Calculations with PBEsol in VASP 6.6.1 are used to locate the biaxial strain in the (001) plane at which the volume per atom of Ni2Pd2SiGe3 (Pm) reaches 13.93 Å³ to within 0.02 Å³. Runs are limited to -2, -1, 0, +1 and +2 %, and no intermediate settings are available.

The initial calculation at 0 % yields 14.16 Å³. Physically, stretching a crystal usually gives it more volume. As the value so far is too high, the next run was made with -2 %, which yields 13.93 Å³. The result is within the tolerance of the target value, so no further runs are needed.